The density of Ti (P6/mmm) depends on the biaxial strain in the (10-10) plane. We look for the biaxial strain in the (10-10) plane that gives 4.49 g/cm³, within 0.01 g/cm³. For this we run r2SCAN calculations in the unnamed code. The calculations can be done only at 0, +1, +2 and +3 %.

We start at 0 %. The result is 4.67 g/cm³. The last result was too high. The next step follows from the fact that stretching a crystal usually lowers its density. We therefore try +1 %. The run gives 4.61 g/cm³. A straight line through the last two runs reaches the target at about +3.0 %. The nearest available setting is +3 %. It gives 4.49 g/cm³. This result matches 4.49 g/cm³ within the tolerance. So the search is complete.